Using VASP 6.6.1 and PBE, the mean nearest-neighbour distance of 16 crystals that contain germanium is calculated one candidate at a time until a value of 2.1534 Å within 0.0400 Å is found. Values of mean atomic mass, already known, are tabulated for the candidates below.

| candidate | structure | mean atomic mass (u) |
|---|---|---|
| RbNaGeF6 | P3m1 | 33 |
| MgGe2TeO6 | Fm-3m | 39 |
| ScInGeTe4 | Cmme | 106 |
| Cu12SiGeSn2 | Fmm2 | 69 |
| NaInGeS4 | P6_3 | 48 |
| Co3NiGe4 | R3 | 66 |
| Zr2Mo2Si3Ge | Pm | 66 |
| Sc2Ru2SiGe | Pmn2_1 | 65 |
| SiGeC4N8 | P-43m | 19 |
| Ge5C7 | P3m1 | 37 |
| Ti4Si3Ge | C2/m | 44 |
| Si5Ge2SnC4 | P3m1 | 38 |
| Pd4Si3Ge | Pm | 73 |
| InFe2Co4Ge | R-3m | 67 |
| Si3Ge2Sn3C4 | P3m1 | 53 |
| GeBi2Te3Se | Imm2 | 136 |

Earlier results for crystals that contain germanium show that those with a higher mean atomic mass mostly have a larger mean nearest-neighbour distance. For crystals that contain germanium, this is used to guide the choice.

1. For SiGeC4N8, the first candidate, a mean nearest-neighbour distance of 1.2836 Å is obtained.
2. With the result too low, Cu12SiGeSn2 is calculated next, as its mean atomic mass of 69 u is higher. The value obtained is 2.5874 Å.
3. A linear estimate from the last two results places the target at a mean atomic mass near 52 u. The closest remaining candidate is Si3Ge2Sn3C4, at 53 u, which yields 2.1511 Å.

This crystal is therefore the one sought, and the search ends after three runs.